Among 12 crystals of three elements, we looked for one with a longitudinal speed of sound of 7.03 km/s, within 0.10 km/s. The longitudinal speed of sound was calculated with rigid-ion Morse in LAMMPS, candidate by candidate.

The mean atomic mass did not need calculating. It was known for all candidates, as follows.

| candidate | mean atomic mass (u) |
|---|---|
| ZrNiO3 (R-3) | 39.58 |
| MgTiO3 (R3c) | 24.03 |
| ZnCoO2 (Cm) | 39.08 |
| ZrZnO3 (R3c) | 40.92 |
| BaSr2O3 (P-3m1) | 60.09 |
| Al4SiO8 (C2/m) | 20.31 |
| Zr3GeO8 (Pmmm) | 39.52 |
| BaZrO3 (cubic perovskite) | 55.31 |
| Mg2NiO3 (Immm) | 25.88 |
| Er2Si2O7 (C2/m) | 45.70 |
| Mg4Zn3O7 (C2/m) | 28.95 |
| Mg2SnO4 (Pbam) | 33.05 |

The choice followed earlier results for crystals of three elements. In these, the longitudinal speed of sound was mostly lower where the mean atomic mass was higher. Mg2NiO3 was calculated first. The longitudinal speed of sound was 8.33 km/s. That was too high. So a crystal with a higher mean atomic mass came next: ZnCoO2, with 39.08 u. It gave 5.75 km/s. The linear estimate gave a mean atomic mass of about 32.53 u. Mg2SnO4, at 33.05 u, was the nearest candidate left. Its result was 7.06 km/s. This was the one. It met the target of 7.03 km/s, and the search ended after three runs.